The question is at which biaxial strain in its plane the electron affinity of BiSb3Se6 (single layer) reaches 5.26 eV, within 0.02 eV. Calculations with PBEsol in VASP answer it. Runs are available only at 0, +0.75, +1.5 and +2.25 %.

The first run, at +0.75 %, gives 5.09 eV.

This is too low. One run does not show which way to go, so a second run is made at +1.5 %. It gives 5.20 eV.

The last two runs, joined by a straight line, point to about +1.91 %. The next run is at +2.25 %, the nearest setting. It gives 5.29 eV.

No setting meets the target of 5.26 eV. The two neighbouring settings +1.5 % and +2.25 % give results on either side of it. Both miss the tolerance. The best available setting is +2.25 %, which gives 5.29 eV. Linear interpolation puts the target near +2.00 %.